The question was at which biaxial strain in the (110) plane the volume per atom of HfWO4 (P4/mmm) comes to 10.768 Å³, within 0.020 Å³. I answered it by calculations with RPBE in VASP. Runs are possible only at the following settings: 0, +1, +2 and +3 %.

The first run, at 0 %, gave 10.620 Å³. It is known that stretching a crystal usually gives it more volume. As the value was too low, the next run used +1 %, and the result was 10.771 Å³. The target is therefore reached at +1 %, where the value is 10.771 Å³. This required two runs. An interpolation between the runs puts the setting for exactly 10.768 Å³ at about +0.98 %.